Screening of crystals that contain oxygen for a chosen longitudinal speed of sound

The question is which of 12 crystals that contain oxygen has a longitudinal speed of sound of 5.4 km/s, within 0.1 km/s. The longitudinal speed of sound is calculated with MACE-MPA-0 in MACE 0.3.16, one candidate at a time.

Known mean atomic masses of the candidates:

```
candidate              structure  mean atomic mass (u)
BaSnO3          cubic perovskite                  60.8
AlIn3O6                      R32                  46.7
LiNbO3                       R3c                  29.6
Ba2CdHgO4                 Pmn2_1                  81.5
Zr2HfTaO8                   C222                  55.8
ZrTiO4                      R-3m                  33.8
ZrHfTiGeO8                  Pmmm                  43.2
Hf2TiTaO8                     Pm                  59.5
Li2VBiO6                    P4/m                  37.0
ScGa2In3Cu6O12             P-31m                  45.9
ScInB2O6                     R32                  27.7
SiGe2SnO8                   Pmmm                  35.0
```

Among crystals that contain oxygen, a higher mean atomic mass mostly goes with a lower longitudinal speed of sound. Earlier results show this. The search uses it as a guide.

The first candidate is Li2VBiO6. Its longitudinal speed of sound comes out as 6.1 km/s. The value lies above the target. So the next candidate should have a higher mean atomic mass. ScGa2In3Cu6O12 is chosen, at 45.9 u. Its result is 5.7 km/s. The last two results define a straight line. It reaches the target near a mean atomic mass of 52.6 u. Zr2HfTaO8 is the nearest candidate left, at 55.8 u. It gives 5.4 km/s. The tolerance is met. This crystal is the result of the search.